You want to know what strain along [001] under uniaxial stress brings the volume per atom of FeS2 (Pnnm) to 13.59 Å³, give or take 0.01 Å³. I find out with r2SCAN in GPAW. Keep in mind that the setup allows -0.8, 0, +0.8 and +1.6 % and nothing else.

I start at 0 % and get 13.52 Å³. The value so far is too low. Since stretching a crystal usually gives it more volume, I move to +0.8 %, which gives 13.59 Å³. That is within the tolerance, and the search stops here.